### Finding a crystal with a given shear modulus among crystals of space group P4/mmm

Which of 16 crystals of space group P4/mmm has a shear modulus of 120 GPa, within 5 GPa? To answer this, the shear modulus of one candidate after another is calculated with PBE in the unnamed code.

For each candidate, the mean nearest-neighbour distance has been computed before. The following table lists these values.

| candidate | mean nearest-neighbour distance (Å) |
|---|---|
| WSO6 | 1.783 |
| CsRbBr2 | 3.697 |
| Cd2AgCCl | 2.450 |
| Zr2CN | 2.324 |
| ZnAgPt2 | 2.711 |
| HfTiPb2O6 | 2.160 |
| NbAlCo2 | 2.525 |
| Ba2SnPbO6 | 2.280 |
| Li6BiAs | 2.756 |
| Li2MgSb | 3.018 |
| ZrTiPb2O6 | 2.162 |
| TaCo2Ir | 2.643 |
| SrCaTa2O6 | 2.182 |
| BaHfAl2O6 | 2.011 |
| TiIn2MoO6 | 2.115 |
| KLaHf2O6 | 2.227 |

Previous work on crystals of space group P4/mmm indicates that a larger mean nearest-neighbour distance usually accompanies a lower shear modulus. This relation helps decide which candidate to try next.

The first calculation, for CsRbBr2, yields a shear modulus of 6 GPa. Since the last result is too low, NbAlCo2 is chosen next for its smaller mean nearest-neighbour distance of 2.525 Å. The calculation gives 91 GPa. Joining the last two results with a straight line points to a mean nearest-neighbour distance of about 2.125 Å. Among those still untried, TiIn2MoO6 (2.115 Å) is nearest, and its result is 71 GPa. The result for TiIn2MoO6 moved away from the target, contrary to the rule of thumb, so the mean nearest-neighbour distance is evidently not all that counts. The search continues. To raise the value toward the target, we move to a smaller mean nearest-neighbour distance with WSO6, whose mean nearest-neighbour distance is 1.783 Å. Its result is 119 GPa. That value is close enough to the target of 120 GPa, so this crystal is the one sought.